Selection of films with (11-20) faces with a given ionisation energy

The aim is to find, among 11 films with (11-20) faces, one with an ionisation energy of 5.60 eV within 0.08 eV. Candidates are calculated one after the other with LDA in SIESTA. Structural relaxation was done separately, with PBEsol, before these calculations.

Earlier calculations give the band gap for every candidate, as shown in the following table.

| candidate | crystal structure | film | band gap (eV) |
|---|---|---|---|
| Sc2AlInN4(11-20) | R-3m | 4.7 Å | 0.43 |
| GaAlAs2(11-20) | R3m | 4.0 Å | 1.73 |
| ZrZnO3(11-20) | R3c | 7.9 Å | 3.27 |
| InTlS2(11-20) | P6_3/mmc | 3.8 Å | 1.89 |
| ZnHgS2(11-20) | P3m1 | 5.9 Å | 2.10 |
| Cs4CuRhC4(11-20) | P-3m1 | 8.4 Å | 0.76 |
| AlGa2N3(11-20) | P3m1 | 9.5 Å | 1.96 |
| Ga2AsP(11-20) | R3m | 5.9 Å | 0.22 |
| Na3LiS4(11-20) | P-6m2 | 8.6 Å | 1.19 |
| Ga4InP5(11-20) | R3m | 5.9 Å | 0.37 |
| MgGaInO4(11-20) | R3m | 5.0 Å | 1.55 |

Earlier results for films with (11-20) faces show that those with a larger band gap mostly have a higher ionisation energy. This trend guides the choice of candidates.

A first calculation for Sc2AlInN4(11-20) gives 3.93 eV. This is too low, so a crystal with a larger band gap is next: GaAlAs2(11-20), with a band gap of 1.73 eV. It gives 5.55 eV. This crystal meets the target of 5.60 eV within the tolerance, and the search stops.